On the biaxial strain in the (0001) plane required for a prescribed mean nearest-neighbour distance of SiGe4Sn3 (R3)

This section determines the biaxial strain in the (0001) plane at which the mean nearest-neighbour distance of SiGe4Sn3 (R3) equals 2.5455 Å to within 0.0020 Å, using r2SCAN calculations in VASP 6.6.1. Within the present scheme, calculations are possible exclusively at -1, 0, +1 and +2 %.

A first calculation at -1 % gives 2.5202 Å.

The current value is too low. It is known that stretching a crystal usually moves its atoms apart. The search therefore moves to +1 %, which yields 2.5468 Å. With this result inside the tolerance, the search ends.